This section determines the biaxial strain in the (001) plane at which the effective electron mass of SiO2 (C2) reaches 1.283 mₑ, within 0.030 mₑ. The answer is obtained from revPBE calculations in GPAW. Before these calculations, all structures were relaxed with PBEsol. The available runs are restricted to the settings -1, 0, +1 and +2 %.

The initial run is made at 0 % and gives 1.617 mₑ. The value is too high, but one run alone does not indicate the direction of change, so a second run follows at +2 %, giving 1.272 mₑ.

The result agrees with the target of 1.283 mₑ within the tolerance, so no further run is needed. The setting for exactly 1.283 mₑ, interpolated between the runs, is about +1.94 %.